# Choosing the share of Pb replaced by Cd that gives PbSe (rock salt) a target volume per atom

Using the unnamed code and HSEsol, we search for the share of Pb replaced by Cd at which PbSe (rock salt) reaches a volume per atom of 26.919 Å³ within 0.300 Å³. Calculations are available only at the following settings: 0, 25, 50, 75 and 100 %.

We begin at 0 % and obtain 28.338 Å³.

Here the first result is too high, and it came from an extreme setting. That leaves settings on one side only. Taking 25 % next, we obtain 26.854 Å³.

That value lies close enough to the target of 26.919 Å³, and the search stops after two runs.

By interpolation, the setting for exactly 26.919 Å³ is about 23.9 %.